Question: at which shear strain between [001] and [100] does Mn2InB2 (Cmmm) reach a mean nearest-neighbour distance of 2.0400 Å, to within 0.0010 Å? The answer comes from PBEsol calculations run in VASP. Runs exist for 0, +1.8, +3.6 and +5.4 % and for no other settings.

A first calculation at 0 % comes out at 2.0617 Å. An extreme setting was tried first. The value there is too high. Only one direction is left open. Setting +3.6 % is run next. It yields 2.0477 Å. A straight line through the last two runs reaches the target at about +5.6 %. The nearest available setting is +5.4 %, which gives 2.0407 Å. This lands within the tolerance around the target of 2.0400 Å, so no further runs are needed.